Selection from crystals that contain arsenic by transverse speed of sound

A crystal with a transverse speed of sound of 2.42 km/s, within 0.05 km/s, was sought among 10 crystals that contain arsenic. The transverse speed of sound was calculated for one candidate after another with PET-OMAD-S in UPET 0.3.1. The mean atomic mass is already known for every candidate and is listed below:

```
candidate           mean atomic mass (u)
Ga4SbAs2P (I-42m)                   72.7
GaAlAs2 (R3m)                       61.6
B12BiSb2As3P6 (Pm)                  41.4
Al6As5P (P3m1)                      47.3
Cu2As (P4/nmm)                      67.3
Al2GaAs3 (P3m1)                     58.1
Al3Ga3Sb5As (P3m1)                  81.2
Ga5InSbAs5 (P3m1)                   80.0
In5Sb2As3 (I-4m2)                  104.2
Al2GaSbAs2 (I-4m2)                  65.9
```

For crystals that contain arsenic, a higher mean atomic mass has been found in earlier results to go mostly with a lower transverse speed of sound. The choice was guided by this. The search was started with Al2GaSbAs2, which gave 2.71 km/s. The result exceeded the target, and Ga4SbAs2P, whose mean atomic mass was 72.7 u, was chosen for its higher mean atomic mass. It gave 2.73 km/s. The result for Ga4SbAs2P moved away from the target, against the rule of thumb, so the mean atomic mass is not all that counts. The search was continued. To bring the result down, Ga5InSbAs5 was taken next, as its mean atomic mass of 80.0 u is higher. It gave 2.41 km/s. This lies within the tolerance, and the search was stopped after three runs, with this crystal as the result.